We want to find the biaxial strain in the (110) plane at which BN (zinc blende) has a band gap of 4.335 eV, to within 0.020 eV, using PBE calculations in CP2K. Calculations are available only at the following settings: -3, -2, -1 and 0 %.

At -1 %, the first run gives 4.446 eV.
The value is too high, and the direction to move is not yet known, so a second run follows at -2 %. It yields 4.324 eV.
This is within the tolerance, so -2 %, with 4.324 eV, answers the question after two runs.
For reference, an interpolation between the runs gives about -1.91 % for exactly 4.335 eV.